**A search by minimum direct gap among crystals of space group P1 that contain oxygen**

Which of these 9 crystals of space group P1 that contain oxygen has a minimum direct gap of 3.8 eV, within 0.1 eV? Each candidate is calculated in turn, with PBE in Quantum ESPRESSO 7.5. We start from known values. Earlier calculations give the following formation energy for the candidates:

```json
[
  {"candidate": "ZrTiSi2O8", "formation energy (eV/atom)": -2.9613},
  {"candidate": "Si2GeSn3O12", "formation energy (eV/atom)": -1.7881},
  {"candidate": "Zr2HfGeO8", "formation energy (eV/atom)": -2.9358},
  {"candidate": "Al3Ga5O12", "formation energy (eV/atom)": -2.1645},
  {"candidate": "Zr3HfO8", "formation energy (eV/atom)": -3.4640},
  {"candidate": "ScAl5WO12", "formation energy (eV/atom)": -2.7650},
  {"candidate": "SiGe3N4O2", "formation energy (eV/atom)": -0.7995},
  {"candidate": "TaNb2VO10", "formation energy (eV/atom)": -2.5872},
  {"candidate": "TiSi2GeN4O2", "formation energy (eV/atom)": -1.3694}
]
```

Among crystals of space group P1 that contain oxygen, earlier results link the two properties. When the formation energy is higher, the minimum direct gap is mostly smaller. The choice follows this.

For SiGe3N4O2, the first candidate, the calculation gives 3.1 eV. The value falls short. The choice moves to a lower formation energy: TiSi2GeN4O2, at −1.3694 eV/atom. It gives 2.7 eV. With TiSi2GeN4O2 the result got worse, not better. So the formation energy is not the whole story. The search continues. Since the result is too low, the next candidate has a lower formation energy. This is ScAl5WO12, with −2.7650 eV/atom. Its result: 3.1 eV. The result is below the target. So the next pick is Zr3HfO8, with a lower formation energy of −3.4640 eV/atom. It gives 3.8 eV. This crystal matches the target 3.8 eV. The search stops after four runs.